**Which share of Ga replaced by Al gives GaP (zinc blende) the wanted Poisson's ratio**

The target is a Poisson's ratio of 0.2520 for GaP (zinc blende), within 0.0020, and the setting to find is the share of Ga replaced by Al. The runs used PBEsol in VASP 6.6.1. Runs are possible only at 0, 25, 50, 75 and 100 %.

The first setting is 100 %. The result is 0.2759. With the first run at the limit of the range giving a value that was too high, every remaining setting lies on one side of it. Next in line was 75 %, which gave 0.2681. The last two runs give a linear estimate of about 23 %. The next run is at 25 %, the nearest setting, and gives 0.2510. This lies within the tolerance of the target, which ends the search.